## Screening crystals of space group P3m1 for a target maximum zone-centre phonon frequency without LO shift

Target: a maximum zone-centre phonon frequency without LO shift of 720 cm⁻¹, within 20 cm⁻¹, among 12 crystals of space group P3m1. Each candidate is calculated with PET-OMat-S in UPET, one after the other.

The following table lists the bulk modulus for each candidate, taken from earlier calculations.

| candidate | bulk modulus (GPa) |
|---|---|
| AlCo2Ag2As | 91 |
| ZrGeSnC | 85 |
| Al3In3PN5 | 128 |
| GaB2PN2 | 181 |
| InNi3AuBi | 116 |
| Co6Ni2SiGe3 | 190 |
| TiAl3Co | 109 |
| GaInBi2 | 32 |
| NiPtSi | 165 |
| MnCrBiP | 63 |
| Ti3Cr3Al2C4 | 166 |
| Hg3SeS2 | 46 |

The choice of candidate follows a trend from earlier results for crystals of space group P3m1: where the bulk modulus is higher, the maximum zone-centre phonon frequency without LO shift is mostly higher as well.

First calculated is TiAl3Co. Its maximum zone-centre phonon frequency without LO shift comes out as 393 cm⁻¹.

Since the value is below the target, a crystal with a higher bulk modulus is chosen next. This is GaB2PN2, at 181 GPa, and it gives 1079 cm⁻¹.

Linear estimate from the last two results: a bulk modulus of about 143 GPa. Nearest candidate left: Al3In3PN5, with 128 GPa, giving 711 cm⁻¹.

This crystal meets the target of 720 cm⁻¹, found after three runs.